### A crystal with a set maximum zone-centre phonon frequency without LO shift, sought among crystals that contain nitrogen

Which of 10 crystals that contain nitrogen has a maximum zone-centre phonon frequency without LO shift of 3408 cm⁻¹, within 100 cm⁻¹? Candidates are calculated one after another with PBE+D3(BJ), run in VASP. The candidates and their volume per atom, taken from earlier calculations:

\begin{tabular}{lrr}
\hline
candidate & structure & volume per atom (Å³) \\
\hline
HfIN & R-3m & 20.23 \\
ZrTiBr2N2 & Pmm2 & 19.75 \\
KH2N & P4\_2/ncm & 12.49 \\
B4PN3 & Pmm2 & 10.40 \\
AlGaPN & P3m1 & 15.24 \\
CaMgHN & I4\_1md & 12.99 \\
AlN & wurtzite & 10.40 \\
Zn2BrN & P3m1 & 17.74 \\
LiH2N & I-4 & 7.44 \\
HfTiN2Cl2 & P2\_1/m & 17.89 \\
\hline
\end{tabular}

Previous results for crystals that contain nitrogen indicate that a larger volume per atom mostly comes with a lower maximum zone-centre phonon frequency without LO shift. Candidates were chosen with this in mind.

A first calculation, for HfTiN2Cl2, gives 783 cm⁻¹. The result is too low, so a crystal with a smaller volume per atom is taken next: LiH2N, with 7.44 Å³. It gives 3424 cm⁻¹. With this, a crystal matching the target of 3408 cm⁻¹ is identified. The search ends here.